At which biaxial strain in the (0001) plane does the mean nearest-neighbour distance of WMoSe2S2 (P3m1) reach 2.4487 Å, within 0.0006 Å? I answer this question with calculations using PBE+D3(BJ) in GPAW. Calculations are available only at the following settings: -1, -0.5, 0, +0.5 and +1 %.

At 0 %, the starting point, the result is 2.4475 Å. The value so far is too low. Since stretching a crystal usually moves its atoms apart, I move to +1 %, which gives 2.4539 Å. Because 0 % and +1 % give results on opposite sides of the target, I next ran at +0.5 %, which lies between them, and found 2.4505 Å. The closest I can get is 0 %, which gives 2.4475 Å. The target of 2.4487 Å lies between the results for 0 % and +0.5 %, neighbouring settings with no other available setting between them, and neither is within the tolerance. Joining the two results by a straight line, I find the target at about +0.20 %.